To determine the biaxial strain in the (0001) plane at which ZnHgSeS (R3m) attains a volume per atom of 25.66 Å³, within 0.07 Å³, a series of PBE calculations was carried out in VASP. Calculations are available only at 0, +1, +2 and +3 %, so the search is confined to these settings.

The value obtained at +1 %, the starting point, is 25.49 Å³.

It is known that stretching a crystal usually gives it more volume. As the result so far was too low, the search continued with +2 %, yielding 25.82 Å³. Between +1 % and +2 %, two adjacent settings among those available, the result passes through the target of 25.66 Å³ without either one falling within the tolerance. Of these, +2 % is closer, at 25.82 Å³, and linear interpolation suggests the target would be met at about +1.5 %.